Among 14 films that contain oxygen, the crystal with an ionisation energy of 5.64 eV, within 0.10 eV, was searched for by calculating candidates individually with r2SCAN in VASP 6.6.1.

The mean nearest-neighbour distance of each candidate, as obtained in earlier calculations, appears in the table below.

\begin{tabular}{lrrr}
\hline
candidate & crystal structure & film & mean nearest-neighbour distance (Å) \\
\hline
NbVO4(100) & P-42\_1m & 7.0 Å & 1.887 \\
Sr2MgWO6(100) & I4/m & 8.2 Å & 1.987 \\
Sr2TiSnO6(100) & P4/mbm & 5.7 Å & 2.018 \\
GaAgO2(11-20) & R-3m & 9.0 Å & 1.961 \\
TaNO(001) & C2/m & 19.2 Å & 1.939 \\
ZrGeO4(100) & Cmmm & 13.1 Å & 1.907 \\
NbInO4(001) & P2/c & 5.1 Å & 1.907 \\
ZrTiO4(001) & P2\_1 & 10.3 Å & 1.970 \\
KMgNiIO6(11-20) & P312 & 5.2 Å & 1.956 \\
Mg2Ge3O8(100) & C2/m & 4.9 Å & 1.877 \\
TaAsO(010) & P2\_1/c & 5.6 Å & 2.106 \\
YAsO4(110) & I4\_1/amd & 10.0 Å & 1.794 \\
HfMoN2O2(110) & C2/m & 11.2 Å & 1.863 \\
SiO2(001) & rutile & 4.0 Å & 1.652 \\
\hline
\end{tabular}

Among films that contain oxygen, earlier results show that a larger mean nearest-neighbour distance generally goes with a lower ionisation energy. This trend guided the choice of candidates.

For the first candidate, ZrTiO4(001), the calculation gave 4.43 eV.

The result lies below the target. The next candidate, HfMoN2O2(110), has a smaller mean nearest-neighbour distance (1.863 Å) and gave 6.19 eV.

A linear estimate based on the two latest results puts the target near a mean nearest-neighbour distance of 1.896 Å. The nearest remaining candidate is NbVO4(100), with 1.887 Å, which yielded 5.64 eV.

As the value lies within the tolerance, this is the crystal sought, found after three runs.